### Search over biaxial strain in its plane for a target mean nearest-neighbour distance in YCI (single layer)

We run Quantum ESPRESSO with PBE at several values of the biaxial strain in its plane until the mean nearest-neighbour distance of YCI (single layer) lies within 0.001 Å of 2.263 Å. Runs are possible only at -1.2, 0, +1.2 and +2.4 %, and the search therefore stays within this set.

The first run, at 0 %, gives 2.259 Å. The current value is too low. Since stretching a crystal usually moves its atoms apart, the search moves to +1.2 %, which gives 2.265 Å. No setting meets the tolerance. The results for 0 % and +1.2 %, which are neighbours, bracket the target of 2.263 Å. We report +1.2 %, with 2.265 Å, as the closest, and linear interpolation places the target near +0.8 %.